### Tuning the effective hole mass of LaSc2SbO6 (R32) by pressure

The question was at which pressure the effective hole mass of LaSc2SbO6 (R32) reached 1.100 mₑ, within 0.030 mₑ. I answered it with calculations using PBEsol in VASP 6.6.1. I was limited to runs at 0, 4, 8, 12 and 16 GPa, so no intermediate settings were tried.

The starting point was 0 GPa, and the run there gave 1.618 mₑ. The result from the first run, made at an end setting, was too high. Because no setting existed past that end, the search could only continue in one direction, and 4 GPa gave 1.374 mₑ. Drawing a straight line through the last two results put the target at roughly 8.5 GPa, so I ran the closest available setting, 8 GPa. It gave 1.188 mₑ. The result had moved toward the target without reaching it, so I pushed on to 16 GPa and got 0.924 mₑ. The last two runs, joined by a straight line, pointed to about 10.7 GPa. The closest setting I could use was 12 GPa, and it gave 1.042 mₑ. The search ended without a match. 1.100 mₑ lay between the results for the neighbouring settings 8 GPa and 12 GPa, yet both missed it by more than the tolerance. I reported 12 GPa, which gave 1.042 mₑ, as the closest. Linear interpolation between the two put the target at roughly 10.4 GPa.